You wanted to know what strain along [11-20] under uniaxial stress brings the volume per atom of HfTi4CN4 (R3m) to 10.225 Å³, give or take 0.010 Å³. I ran PET-MAD-S 1.6 calculations in UPET 0.3.1 to find out. I should mention that I'm limited to -2, -1, 0, +1 and +2 %, and runs at any other setting aren't possible.

The first run, at 0 %, gave 10.128 Å³. So far the value had come out too low. As stretching a crystal usually gives it more volume, the sensible next step was +2 %, and that run gave 10.227 Å³. That falls within the tolerance, so no further runs were needed. Exactly 10.225 Å³ would, by interpolation between the runs, correspond to about +1.96 %.